### Finding a crystal with a chosen density among crystals that contain nitrogen

Among 8 crystals that contain nitrogen, one is sought whose density is 5.393 g/cm³ within 0.060 g/cm³. Calculations with RPBE+D3 in VASP are run on one candidate after another.

For guidance, here is the known mean atomic mass of each candidate.

```
candidate,structure,mean atomic mass (u)
ZnGeN2,P-6m2,41.5
InN,zinc blende,64.4
InAlN2,Pmn2_1,42.5
ZnSiN2,P-6m2,30.4
ZnSnN2,P-6m2,53.0
InB3N4,P-43m,25.4
AlN,wurtzite,20.5
GaN,zinc blende,41.9
```

For crystals that contain nitrogen, the mean atomic mass and the density have mostly risen together in earlier results. So we pick candidates with that in mind.

We start with AlN and get 3.241 g/cm³.

That is below the target. A crystal with a higher mean atomic mass should help, so InAlN2 (42.5 u) is next, giving 5.431 g/cm³.

Found it after two runs. The search ends.